## Screening of crystals of three elements by isotopically pure lattice thermal conductivity at 300 K

The task is to find which of 10 crystals of three elements has an isotopically pure lattice thermal conductivity at 300 K of 13 W/(m K), within 2 W/(m K). The isotopically pure lattice thermal conductivity at 300 K is calculated for one candidate at a time with PET-OMAD-S in UPET 0.3.1. The table below lists the transverse speed of sound of the candidates, taken from previous calculations.

| candidate | structure | transverse speed of sound (km/s) |
|---|---|---|
| Cd4Se3S | P-43m | 1.629 |
| GaAgTe2 | I-42d | 1.703 |
| Be4Te3S | P-43m | 2.983 |
| Be4TeS3 | P-43m | 3.953 |
| Cd4TeS3 | P-43m | 1.746 |
| Al2GaN3 | P3m1 | 5.071 |
| MgCdO2 | Pmmn | 3.322 |
| AlIn2As3 | I-4m2 | 2.328 |
| InAlN2 | Pmn2_1 | 3.868 |
| Si5Sn2Pb | Cmm2 | 2.373 |

The choice is guided by a trend seen in earlier results for crystals of three elements: where the transverse speed of sound is higher, the isotopically pure lattice thermal conductivity at 300 K is mostly higher as well.

First, GaAgTe2 was calculated, giving 2 W/(m K).

The value lies below the target. The next calculation was for Cd4TeS3, which has a higher transverse speed of sound (1.746 km/s), and the result was 6 W/(m K).

The result falls short of the target. The next candidate is therefore AlIn2As3, whose transverse speed of sound is higher at 2.328 km/s. Its result was 13 W/(m K).

This identifies the crystal in question, and no further candidates were examined.